Task: among 11 films that contain arsenic, find one with an ionisation energy of 5.07 eV ± 0.03 eV. Candidates are calculated one by one with PBE in the unnamed code.

The table below lists the mean nearest-neighbour distance for each candidate, as obtained in earlier calculations.

\begin{tabular}{lrrr}
\hline
candidate & crystal structure & film & mean nearest-neighbour distance (Å) \\
\hline
Al2Ga2Sb3As(11-20) & R3m & 4.3 Å & 2.565 \\
Al2Ga2AsP3(010) & Cm & 3.9 Å & 2.323 \\
Al2Ga3SbAs4(010) & Imm2 & 8.3 Å & 2.488 \\
In5As4N(11-20) & R3m & 8.5 Å & 2.502 \\
Ga2SbAs(11-20) & R3m & 4.2 Å & 2.493 \\
Cs6InAs3(010) & P2\_1/m & 6.5 Å & 3.140 \\
InAs(110) & zinc blende & 13.1 Å & 2.661 \\
GaIn2As2N(100) & Imm2 & 3.9 Å & 2.154 \\
Al2Ga3AsP4(11-20) & R3m & 7.9 Å & 2.366 \\
Al4SbAsP2(11-20) & R3m & 10.1 Å & 2.413 \\
Ga2InAs3(100) & Imm2 & 8.2 Å & 2.504 \\
\hline
\end{tabular}

Among films that contain arsenic, earlier results indicate that a larger mean nearest-neighbour distance mostly goes with a lower ionisation energy. The choice of candidates was guided by this.

InAs(110) is calculated first: 4.85 eV. This is too low, so a crystal with a smaller mean nearest-neighbour distance is taken next: Al2Ga2Sb3As(11-20), with 2.565 Å. It gives 5.08 eV. Result accepted: Al2Ga2Sb3As(11-20), with 5.08 eV against a target of 5.07 eV, after two runs in all.